This search covers 11 crystals that contain lithium. The target maximum zone-centre phonon frequency without LO shift is 484 cm⁻¹, within 10 cm⁻¹. Candidates are calculated one after the other with r2SCAN in the unnamed plane-wave code. The candidates and their volume per atom, as known from earlier calculations, are as follows.

| candidate | structure | volume per atom (Å³) |
|---|---|---|
| LiAgB2O4 | I-4 | 8.51 |
| LiGa3 | Cu3Au type | 16.01 |
| LiSc2Ir | Heusler | 17.31 |
| LiSc2Rh | Heusler | 17.52 |
| Li4TiNb3 | Im-3m | 15.28 |
| LiGaSnS4 | I-4 | 23.45 |
| LiGaSe2 | I-42d | 23.34 |
| LiAl3As2Se2 | P-4m2 | 22.97 |
| Li3N | ReO3 type | 14.40 |
| Li2TiAl | Heusler | 14.69 |
| LiAlCd2Se4 | I-42m | 25.96 |

Earlier data on crystals that contain lithium: volume per atom and maximum zone-centre phonon frequency without LO shift mostly move in opposite directions. So a larger volume per atom points to a lower maximum zone-centre phonon frequency without LO shift. This guides the selection. Run 1 is for LiGaSnS4. It gives 365 cm⁻¹. The result is too low. Next is a crystal with a smaller volume per atom: LiSc2Rh, with 17.52 Å³. It gives 400 cm⁻¹. This is too low. The next choice is Li4TiNb3, whose volume per atom is smaller, at 15.28 Å³. It gives 478 cm⁻¹. This crystal is the one sought. The search ends.